Task: which of 14 crystals of space group P3m1 has a volume per atom of 26.7 Å³, within 0.7 Å³? We calculate the volume per atom with HISS+SOC in the unnamed code, one candidate at a time. Below is the mean atomic mass of each candidate. These values are already known.

```
candidate    mean atomic mass (u)
Al3Ga2InAs6                  65.4
AlIn3As4                     83.9
Al3Ga2InN6                   34.9
TaWN2                        98.2
NbGaN2                       47.7
Al2InSb2P                    73.9
AlWN2                        59.7
AlIn3P4                      61.9
WMoN2                        77.0
NbAlN2                       37.0
Al3Ga2InSb6                  88.8
Al3Ga2InP6                   43.4
AlIn3Sb4                    107.3
NbVN2                        43.0
```

Earlier results for crystals of space group P3m1 show a pattern. Those with a higher mean atomic mass mostly have a larger volume per atom. This guides our choice.

We start with Al3Ga2InSb6. Its volume per atom comes out as 29.6 Å³. The result is too high, so we go to a lower mean atomic mass. The next candidate is WMoN2 (mean atomic mass 77.0 u). We get 11.4 Å³. From the last two points, a straight line suggests a mean atomic mass near 86.9 u. We take AlIn3As4, which has 83.9 u. The result is 26.5 Å³. This is the crystal we were looking for.